**Searching crystals that contain silicon for a wanted elastic constant C33**

The goal is to find, among 11 crystals that contain silicon, one with an elastic constant C33 of 210.9 GPa to within 10.0 GPa. We compute the elastic constant C33 candidate by candidate, using optB88-vdW in CP2K. We can write down the volume per atom for each candidate, since earlier calculations already give it:

```
candidate         volume per atom (Å³)
SiS2 (CdI2 type)                  18.4
HgSiPN (P3m1)                     17.8
SiO2 (CdI2 type)                   9.3
ZrSiTe (P4/nmm)                   23.2
HgSiBiN (P3m1)                    24.1
ZrSiS (P4/nmm)                    17.2
SiC (R-3m)                        11.1
AuSi (NiAs type)                  18.6
SiGe (R-3m)                       22.1
ZnSiN2 (P3m1)                     10.8
SiSeS (P3m1)                      20.4
```

We can lean on earlier results here. For crystals that contain silicon, a larger volume per atom mostly comes with a lower elastic constant C33.

1. First up is SiSeS, at 37.1 GPa.
2. This undershoots. The search turns to ZrSiS, whose volume per atom is smaller at 17.2 Å³. The result is 213.0 GPa.

That matches 210.9 GPa, so the search ends here after two runs.